**Bulk modulus of AlGa3P4 (P-43m) as a function of share of Ga replaced by B**

AlGa3P4 (P-43m): vary share of Ga replaced by B until the bulk modulus is 91.79 GPa (tolerance 3.00 GPa). Calculated with PET-OMAD-S+D3(BJ) using UPET. Runs are available only at 0, 33.3, 66.7 and 100 %.

Initial setting 66.7 %, result 117.84 GPa. High by more than the tolerance. Second point at 100 %: 137.31 GPa. A line through the last two results gives about 22 %. Nearest setting is 33.3 %, result 100.72 GPa. Continue further, to 0 %: 84.94 GPa. The two neighbouring settings 0 % and 33.3 % bracket the target of 91.79 GPa, yet both results are outside the tolerance, so the search stops here. Nearest result: 84.94 GPa, for 0 %. Linear estimate of where the target would be reached: 14 %.